To identify which of 12 crystals that contain indium had a formation energy of -2.10 eV/atom within 0.09 eV/atom, the candidates were calculated individually with SevenNet-l3i5 in SevenNet. For each candidate, the mean nearest-neighbour distance obtained in earlier calculations is listed in the table that follows.

| candidate | structure | mean nearest-neighbour distance (Å) |
|---|---|---|
| Ga4InSb5 | Imm2 | 2.6969 |
| ScAl2InO6 | P2_1/c | 1.8492 |
| InCuAg2Au | R3m | 2.8055 |
| YGa2InO6 | R3 | 2.0256 |
| Ga2InSbN4 | P-42m | 2.0530 |
| In6Sb3As2P | P31m | 2.6895 |
| AlIn5Sb2As4 | C222 | 2.6465 |
| InCuSn | P3m1 | 2.7613 |
| Sc2AlGaInN5 | C2/m | 2.1743 |
| Na2InH4ClO4 | P4/nmm | 1.4222 |
| Zn2AlInP2S2 | R3m | 2.3773 |
| AlGaIn3As3N2 | Cm | 2.2021 |

For crystals that contain indium, previous results indicated that the mean nearest-neighbour distance and the formation energy mostly rose together, those with a larger mean nearest-neighbour distance having a higher formation energy. This informed the selection. The first candidate was InCuAg2Au, whose formation energy came out as 0.05 eV/atom. The value lay above the target, so the search moved to a smaller mean nearest-neighbour distance. For ScAl2InO6, with 1.8492 Å, the calculation gave -2.60 eV/atom. A straight line through the last two results put the target at a mean nearest-neighbour distance of about 2.0296 Å. Of the candidates left, YGa2InO6 came nearest, at 2.0256 Å, and it gave -2.14 eV/atom. This crystal satisfied the requirement of -2.10 eV/atom, and the search closed after three runs.